The aim here is to find the strain along [0001] under uniaxial stress at which the density of Si3Ge3N8 (R-3m) reaches 5.459 g/cm³, to within 0.010 g/cm³. This was done with calculations using PET-OMAD-S in UPET. In practice, runs were possible at the following settings and no others: -2.4, -1.2, 0, +1.2 and +2.4 %.

Starting at 0 % gives a value of 5.417 g/cm³. It is known that stretching a crystal usually lowers its density. As the result up to this point was too low, this pointed towards -2.4 %, which gave 5.516 g/cm³. A linear estimate based on the last two runs gives about -1.0 %. The nearest available setting is -1.2 %, and there the result is 5.466 g/cm³. Since this is within the tolerance, the search stopped at this point, having taken three runs.